The aim is to find which of 11 crystals that contain palladium has a mean nearest-neighbour distance of 2.37 Å within 0.01 Å. Calculations with PBEsol in CP2K treat the candidates one after the other.

The table below lists the mean atomic mass, which we know in advance for all candidates.

```
candidate	mean atomic mass (u)
Hf2PdPtSiGe (Pmm2)	126.53
Ti3PdSi4 (Pm)	45.30
HfPd2 (I4/mmm)	130.44
LiGaPd2 (Heusler)	72.38
NiPdGe (Amm2)	79.25
PdTe (NiAs type)	117.01
PdSe2 (Pa-3)	88.12
PdS (NiAs type)	69.24
Ni3PdRu4Si4 (Pm)	66.59
LiPd2Sn (Heusler)	84.62
Pd5SiPb (R3m)	109.63
```

The choice follows a trend from earlier results: among crystals that contain palladium, a higher mean atomic mass mostly comes with a larger mean nearest-neighbour distance.

1. We start with PdSe2 and obtain a mean nearest-neighbour distance of 2.52 Å.
2. A lower mean atomic mass should lower the result, so we calculate Ni3PdRu4Si4, with 66.59 u, and find 2.37 Å.

This crystal is therefore the one we look for, and the search ends.